Calculations with PET-OMat-S in UPET determine at which strain along [1-100] under uniaxial stress the uniaxial stress of ReB2 (P6_3/mmc) reaches 6.89 GPa, to within 1.00 GPa. No setting other than -2, -1, +1 and +2 % can be run.

A first calculation at -1 % returns -6.82 GPa.

So far the result is too low. Because more stretching needs more tensile stress, the search moves to +2 %. The result there is 13.03 GPa.

A straight line through the two latest results meets the target near +1.1 %, so the next run uses +1 % and gives 6.49 GPa.

This is within the tolerance, so the search ends.